How to search crystals that contain hafnium for a target formation energy

Here we search among 9 crystals that contain hafnium for a formation energy of -1.41 eV/atom. A result within 0.04 eV/atom counts as a match. We calculate the candidates one after another with PBE in VASP. The following table gives one value per candidate: its volume per atom, as found in earlier calculations.

```
candidate	structure	volume per atom (Å³)
HfVGe2	R-3m	17.9
HfWS8	P422	19.2
Zr3HfO8	P-42m	11.5
Zr3HfC4	C2/m	12.9
HfWCN	P3m1	11.3
ZrHfCN	P4/mmm	12.3
Hf2Ti2TaN5	R3m	10.7
HfNbN2	Pmmn	11.2
ZrHf3CN3	I4mm	12.0
```

Earlier calculations on crystals that contain hafnium show a trend that guides our choice: crystals of this kind with a larger volume per atom mostly have a higher formation energy.

First we take Zr3HfC4, for which the formation energy is -0.95 eV/atom.

The result is above the target. Moving to a smaller volume per atom leads to HfWCN, whose volume per atom is 11.3 Å³. The calculation gives -0.61 eV/atom.

With HfWCN, the value went the wrong way, even though the rule of thumb suggested otherwise. This shows that the volume per atom alone does not decide the result. The search goes on. Since the value exceeds the target, the next candidate should have a smaller volume per atom. The calculation for Hf2Ti2TaN5, whose volume per atom is 10.7 Å³, gives -1.56 eV/atom.

If we draw a straight line through the last two results, it reaches the target at a volume per atom of roughly 10.8 Å³. The closest remaining candidate is HfNbN2 (11.2 Å³), which gives -1.43 eV/atom.

That is within the tolerance, which means we have found the crystal we wanted.